### On the strain along [0001] under uniaxial stress needed for a given volume per atom in MgHgPb3Te5 (R3m)

To find the strain along [0001] under uniaxial stress that brings the volume per atom of MgHgPb3Te5 (R3m) to 32.65 Å³ within 0.01 Å³, runs with PBE in VASP are made at several settings. Runs could be performed at 0, +0.8, +1.6 and +2.4 % and at no other settings.

At +1.6 %, the first run yields 32.56 Å³. Here the value was too low, and stretching a crystal usually gives it more volume. The next setting chosen on that basis was +2.4 %, giving 32.65 Å³. The result falls within the tolerance, which concluded the search.